From 8 crystals of space group P-4m2 that contain nitrogen, a crystal with a Grüneisen parameter of 0.79, within 0.02, is to be found. Candidates are calculated singly with PBEsol in VASP.

The table below lists the shear modulus of every candidate, as obtained in earlier calculations.

```
candidate  shear modulus (GPa)
GaIn3N4                   61.3
Y3GaN4                    30.8
GaBN2                    179.4
AlBN2                    178.4
Al2PN                     59.4
InBN2                    113.6
GaInN2                    73.9
TiAlN2                    83.4
```

Among crystals of space group P-4m2 that contain nitrogen, a higher shear modulus has mostly been found together with a larger Grüneisen parameter in earlier calculations, and the search is guided accordingly.

A Grüneisen parameter of 0.61 is obtained for Y3GaN4, the first candidate.

Too low. A higher shear modulus is chosen next, that of GaInN2 (73.9 GPa), which yields 0.82.

The linear estimate based on the last two results is a shear modulus of 67.7 GPa. GaIn3N4, with 61.3 GPa, is the closest candidate left, and 0.79 is obtained.

This matches 0.79 within the tolerance, so the search is concluded with this crystal.